Among 10 crystals of space group C222, one is sought whose shear modulus lies within 5 GPa of 22 GPa. Each candidate is calculated in turn with PET-MAD-S 1.6 in UPET 0.3.1.

Earlier calculations give the following values of mean nearest-neighbour distance for the candidates.

```
candidate    mean nearest-neighbour distance (Å)
Sr2Au3PdGe4                                2.731
TiV2Si6                                    2.480
TiNb2Si6                                   2.551
ZrTaW2Si8                                  2.563
HfTi3Si8                                   2.551
Ta2VSi6                                    2.517
Al8Cu3Ru                                   2.529
Nb2WGe6                                    2.649
Ca2AuPd3Si4                                2.571
TiTa2Si6                                   2.547
```

Earlier results for crystals of space group C222 show that those with a larger mean nearest-neighbour distance mostly have a lower shear modulus. This guides the choice of candidates.

The search starts with TiNb2Si6, which gives 137 GPa.

Too high. Moving to a larger mean nearest-neighbour distance, the search takes Nb2WGe6, whose mean nearest-neighbour distance is 2.649 Å, and obtains 115 GPa.

This is too high, so a crystal with a larger mean nearest-neighbour distance is taken next: Sr2Au3PdGe4, with 2.731 Å. It gives 25 GPa.

This crystal is therefore the one sought, and no further candidates are examined.